A mean nearest-neighbour distance of 2.0929 Å, within 0.0020 Å, is targeted for RuPbO3 (cubic perovskite) by varying the pressure. All runs were made in the unnamed plane-wave code with PBEsol. It should be kept in mind that calculations are possible at 0, 2.5, 5, 7.5 and 10 GPa and at no other settings.

The first run, at 0 GPa, gives 2.1270 Å. The value so far is too high. Since pressure usually brings the atoms closer together, the next run uses 2.5 GPa, which gives 2.1180 Å. From a straight line through the two most recent results, the target should be met near 9.5 GPa. The run was made at 10 GPa, the nearest possible setting, giving 2.0941 Å. That lies within the tolerance, and no further runs were needed.